The strain along [001] under uniaxial stress at which the mean nearest-neighbour distance of Co2Ni (Cm) reaches 2.4635 Å, within 0.0005 Å, is sought. It is determined by calculations with PET-OMat-S in UPET. Calculations are available only at the settings 0, +1, +2 and +3 %.

The first run, at +2 %, gives 2.4541 Å. The value is below the target, and the direction of change is not yet known, so +3 % is tried next. It gives 2.4457 Å. A linear estimate from the last two results places the target near +0.9 %. The closest setting available is +1 %, which yields 2.4636 Å. The result agrees with the target, 2.4635 Å, to within the tolerance. The search is therefore stopped.

The runs described above are listed below in the order in which they were carried out.

| strain (%) | mean nearest-neighbour distance (Å) |
|---|---|
| 2 | 2.4541 |
| 3 | 2.4457 |
| 1 | 2.4636 |